### Searching crystals that contain indium for a chosen elastic constant C11

We have 15 crystals that contain indium. We want one whose elastic constant C11 is 125.2 GPa, give or take 5.0 GPa. Candidates are calculated one by one with MACE-MPA-0 in MACE.

Each candidate's mean nearest-neighbour distance is already known from earlier work. Here they are.

| candidate | structure | mean nearest-neighbour distance (Å) |
|---|---|---|
| MgIn2SbP | P6_3mc | 2.7740 |
| InAg5SbO6 | P312 | 2.1535 |
| In2Cd3O6 | R3m | 2.1948 |
| Eu2Al3In | R-3m | 3.0751 |
| GaInS3 | R3c | 2.4075 |
| In2Ag3Sn | P4/mmm | 3.0785 |
| InPbS2 | P4/mmm | 2.9288 |
| ZrZn2In | P4/mmm | 2.9562 |
| Al3InSbAs3 | R3m | 2.5395 |
| Sc3InC | Pm-3m | 2.4585 |
| In2PN | P3m1 | 2.2813 |
| InCuSn2O6 | R3 | 2.0582 |
| In2AsP | I-42d | 2.6077 |
| InCuIr4O8 | F-43m | 2.0890 |
| AlGa2InSb4 | R3m | 2.7022 |

Earlier work on crystals that contain indium helps here. In those crystals, the elastic constant C11 mostly falls as the mean nearest-neighbour distance rises. So we pick candidates accordingly. GaInS3 comes first. Its elastic constant C11 is 97.2 GPa. A smaller mean nearest-neighbour distance should bring the value up. So we try In2Cd3O6, at 2.1948 Å. The result is 150.4 GPa. Drawing a straight line through the last two results suggests a mean nearest-neighbour distance of about 2.2956 Å. Next is In2PN, which comes nearest with 2.2813 Å. It returns 126.9 GPa. This is the crystal we were looking for.